Adjusting the biaxial strain in the (001) plane to reach a required mean nearest-neighbour distance of Ba2InSbSe5 (Cmc2_1)

The question is at which biaxial strain in the (001) plane the mean nearest-neighbour distance of Ba2InSbSe5 (Cmc2_1) reaches 2.7702 Å, within 0.0020 Å. This is answered by calculations with LDA in VASP 6.6.1. The available settings are limited to -3, -1.5, 0, +1.5 and +3 %.

Starting at 0 %, the result is 2.7606 Å. The value so far is too low. Since stretching a crystal usually moves its atoms apart, the next run uses +3 %, which gives 2.7791 Å. A linear estimate from the last two runs puts the target at about +1.6 %. The closest setting available, +1.5 %, was used and gives 2.7694 Å. The result is close enough to the target of 2.7702 Å, and three runs were needed in total.